Using r2SCAN+rVV10 in VASP 6.6.1, we look for the thickness of a film with (110) faces that brings the band gap of RbKAu2 (Heusler) to 0.78 eV, within 0.03 eV. The geometries used here come from an earlier relaxation with PBE. Any answer must be taken from the settings that can actually be run, which are 5.8, 8.7, 11.6 and 14.5 Å.

The search begins with a run at 8.7 Å, giving 1.05 eV.

Too high, then, and with one run there is no telling which direction helps. A run at 5.8 Å follows and yields 1.38 eV.

The result moved away from the target, so 11.6 Å, in the opposite direction, is next. It yields 0.99 eV.

The direction was right but the step too short. A run further on, at 14.5 Å, gives 0.79 eV.

This meets the target of 0.78 eV within the tolerance, so no further runs are needed.